This section records a search for the strain along [010] under uniaxial stress that brings the volume per atom of WMo2Si6 (C222) to 13.272 Å³, with a tolerance of 0.010 Å³. All runs use PBEsol in VASP 6.6.1. Calculations are available only at the following settings: -1.6, -0.8, 0, +0.8 and +1.6 %.

The first run, at −0.8 %, gives 13.204 Å³.

Because stretching a crystal usually gives it more volume, a value that is too low points the search towards 0 %, where the result is 13.269 Å³.

This value is acceptable, being within the tolerance, and the search concludes with two runs in all.